The search covers 9 crystals that contain gallium for a band gap of 1.421 eV ± 0.050 eV. Each candidate is calculated separately with WC in GPAW 26.7.0. Geometries come from an earlier relaxation with LDA. The candidates, with their known mean atomic mass:

| candidate | mean atomic mass (u) |
|---|---|
| AlGa3Sb4 (Amm2) | 90.40 |
| GaIn2P3 (Imm2) | 65.38 |
| GaIn3N4 (P6_3mc) | 58.78 |
| AlGa2P3 (Imm2) | 43.23 |
| GaIn2P3 (Cm) | 65.38 |
| AlGa2P3 (Cm) | 43.23 |
| Al2Ga3P5 (Cm) | 41.80 |
| Al2Ga3In3Sb8 (Cm) | 98.85 |
| GaSb (zinc blende) | 95.74 |

Among crystals that contain gallium, a higher mean atomic mass has mostly gone with a smaller band gap in earlier results. The search uses this to choose candidates. Candidate one, GaIn2P3 (Cm), yields 0.808 eV. Al2Ga3P5 follows, chosen for its lower mean atomic mass of 41.80 u. Result: 1.435 eV. That meets the target within the tolerance. This crystal is the one sought, and the search ends here.